Task: find the biaxial strain in the (001) plane at which the mean nearest-neighbour distance of Ga (Cmce) reaches 2.48 Å, within 0.01 Å. Calculations with PBEsol in SIESTA answer this. Runs are possible only at -4.5, -3, -1.5 and 0 %.

The first run, at -4.5 %, gives 2.44 Å.

Because stretching a crystal usually moves its atoms apart, a value that is too low calls for a move toward -1.5 %. There the result is 2.48 Å. Close enough to 2.48 Å. The search stops after two runs.